For Ba2HfTiO6 (Amm2), I searched for the biaxial strain in the (001) plane that gives a strain normal to the plane of 0.679 %, within 0.100 %. The runs used PW91 in SIESTA. The runs are limited to -2, -1, +1 and +2 %.

The first run, at -2 %, gives 1.299 %. Right now the value is too high. Since a crystal that is stretched in a plane usually gets thinner across it, I moved to +1 %. The value there is -0.578 %.

The linear estimate from the last two runs is about -1.0 %. I used -1 %, the closest setting, and got 0.630 %. That result meets the target within the tolerance. No further runs are needed.